There are 10 crystals of space group R32 to choose from. We want one whose band gap is 4.49 eV, within 0.20 eV, and we calculate one candidate at a time with PBE in GPAW. The atomic positions and cell shapes had already been relaxed with PBEsol. The present calculations start from those structures.

Each candidate comes with a known mean atomic mass, as listed here.

```
candidate  mean atomic mass (u)
Hf2TiN3                    74.5
Au5Sn                     183.9
GaInTe3                   113.5
Ta2CuHgO6                  72.2
GaInSe3                    84.3
Ta2CuAgO6                  62.9
GaInS3                     56.1
LuAlO3                     50.0
GaInO3                     46.5
YScO3                      36.4
```

In earlier results for crystals of space group R32, crystals with a higher mean atomic mass mostly show a smaller band gap. The choice of candidate follows this trend.

The search opens with GaInSe3, whose band gap turns out to be 0.00 eV.

We are below the target, so the next crystal should have a lower mean atomic mass. YScO3 fits, with 36.4 u, and gives 4.45 eV.

That is close enough to 4.49 eV, and the search ends with this crystal.